## Crystals that contain calcium screened for a target Young's modulus

From a set of 11 crystals that contain calcium, a crystal with a Young's modulus of 43 GPa (tolerance 7 GPa) is sought. The calculations are carried out with SevenNet-l3i5 in SevenNet, for one candidate at a time. The formation energy of each candidate is known from earlier calculations and is listed below.

| candidate | structure | formation energy (eV/atom) |
|---|---|---|
| CaHf2O5 | Cmcm | -3.4413 |
| CaSn2PbO6 | Fm-3m | -1.7021 |
| CaSn2Pb | P4/mmm | -0.3480 |
| CaHfO2F2 | R3m | -3.6025 |
| Ca3Ag2 | P4/mbm | -0.2967 |
| CaCdF4 | Cmmm | -3.0866 |
| CaHfSO2 | P4/mmm | -2.6627 |
| CaZn2Ga2 | P4/nmm | -0.3504 |
| Ca2NbAlO6 | Fm-3m | -2.9008 |
| Ca9Ge2SnO3 | P-3m1 | -1.5871 |
| CaAl2Ga2 | C2/m | -0.3059 |

Previous results for crystals that contain calcium suggest that the Young's modulus is mostly lower when the formation energy is higher, and the candidates are chosen accordingly.

Calculated first, CaHfSO2 gives a Young's modulus of 160 GPa. That is too high, so the next candidate has a higher formation energy: CaZn2Ga2, at -0.3504 eV/atom. It gives 41 GPa. This lies within the tolerance around the target of 43 GPa, so this crystal is the one sought. The search required two runs.